This section determines, by calculation with r2SCAN in the unnamed plane-wave code, the strain along [110] under uniaxial stress that gives ScInN2 (P4/mmm) a density of 6.401 g/cm³ to within 0.005 g/cm³. At settings other than 0, +1.2, +2.4 and +3.6 %, no runs could be done.

The search begins at 0 %, where the result is 6.472 g/cm³. It is known that stretching a crystal usually lowers its density. With the current value too high, the search therefore moves to +2.4 %, where the result is 6.402 g/cm³. With 6.402 g/cm³ at +2.4 %, the target of 6.401 g/cm³ is met.